## Finding a wanted mean nearest-neighbour distance among crystals that contain scandium

Which of 8 crystals that contain scandium has a mean nearest-neighbour distance of 1.948 Å, within 0.030 Å? I calculate the mean nearest-neighbour distance with MACE-MPA-0 in MACE, one candidate at a time. The following list shows the mean atomic mass of all candidates, which is available before the search begins.

```
candidate   structure  mean atomic mass (u)
Sc3AlIn3N7         Cm                  43.2
Li2ScSbS4        C2/m                  38.6
Sc2FeBiO6          R3                  45.1
Ba3Sc2HfO9      P-3m1                  55.0
CaYScO4          I4mm                  34.0
ScAgSe2      I4_1/amd                  77.7
Mg2ScTaO6        Pmm2                  37.1
LuScTaNbO8         P2                  51.8
```

Within crystals that contain scandium, the earlier data show that a higher mean atomic mass usually means a larger mean nearest-neighbour distance. This guides which crystal I look at next.

I start with Sc3AlIn3N7, whose mean nearest-neighbour distance comes out as 2.205 Å. Since the value is too high, I choose a crystal with a lower mean atomic mass, namely Mg2ScTaO6 at 37.1 u. Its result is 1.929 Å. So this is the crystal the search was after, and I stop here.